Searching crystals of three elements for a target minimum direct gap

The aim is to identify one of 8 crystals of three elements with a minimum direct gap of 3.768 eV, accurate to 0.100 eV, and evGW@r2SCAN calculations in VASP are carried out candidate by candidate. The crystal structures used here had previously been relaxed with PBEsol.

The mean atomic mass of every candidate is already known and is listed in the following table.

```
candidate,mean atomic mass (u)
AgBiS2 (R3m),95.2
MgGeAs2 (I-42d),61.7
MgZnO2 (I-42d),30.4
ZnCd3Te4 (P-43m),114.1
KMnSb (P4/nmm),71.9
CrSbO3 (R3c),44.4
ScCrO3 (R3c),29.0
AgBiTe2 (R3m),143.0
```

For crystals of three elements, earlier results show that the mean atomic mass and the minimum direct gap mostly move in opposite directions, with a higher mean atomic mass usually coinciding with a smaller minimum direct gap, and the search made use of this.

Beginning with KMnSb, one obtains a minimum direct gap of 1.708 eV.

As the result falls short of the target, the search turns to a crystal with a lower mean atomic mass, namely ScCrO3 (29.0 u), and obtains 5.415 eV.

A straight line through the last two results puts the target at a mean atomic mass of about 48.1 u. Of the remaining candidates, CrSbO3 comes nearest with 44.4 u, and it gives 4.561 eV.

Joining the last two results by a straight line suggests a mean atomic mass near 58.7 u. The nearest remaining candidate is MgGeAs2, with 61.7 u, for which the result is 1.891 eV.

After four runs, the search ends without a match. Both the accumulated results and the selection rule point to a mean atomic mass between 44.4 u and 61.7 u for the sought crystal, but no remaining candidate lies in this range, and the nearest result, 4.561 eV, belongs to CrSbO3.